Which of the crystals that contain nitrogen has the elastic constant C44 we want

Here the search runs over 12 crystals that contain nitrogen: the aim is an elastic constant C44 of 160.5 GPa, within 4.0 GPa, and each candidate is calculated on its own with PET-OMat-S in UPET.

The table that follows sets out the formation energy for each candidate, taken from earlier calculations.

| candidate | structure | formation energy (eV/atom) |
|---|---|---|
| AlB4PN4 | R3m | -0.70 |
| YScN2 | P4/mmm | -1.80 |
| Hf4Ti3C3N4 | I4mm | -1.43 |
| ZrHf2CN2 | P3m1 | -1.58 |
| Al2GaIn3N6 | P31m | -0.45 |
| Zr4NbCrN6 | P-3m1 | -1.43 |
| ZrTa2Nb2N5 | R3m | -1.10 |
| GaInSbN | R3m | 0.11 |
| GaN | wurtzite | -0.52 |
| ZrTa2N3 | P-6m2 | -1.07 |
| GaAlN2 | R3m | -0.97 |
| ZrMoN2 | P312 | -0.92 |

The choice is guided by what earlier results show for crystals that contain nitrogen: those with a higher formation energy mostly have a lower elastic constant C44.

Beginning with ZrTa2N3, we obtain an elastic constant C44 of 145.5 GPa.

That is too low, so the next candidate should have a lower formation energy: Hf4Ti3C3N4, with -1.43 eV/atom. It gives 149.7 GPa.

To bring the value up, the next choice has a lower formation energy: ZrHf2CN2, at -1.58 eV/atom, giving 164.0 GPa.

This is the crystal being sought, so the search ends here.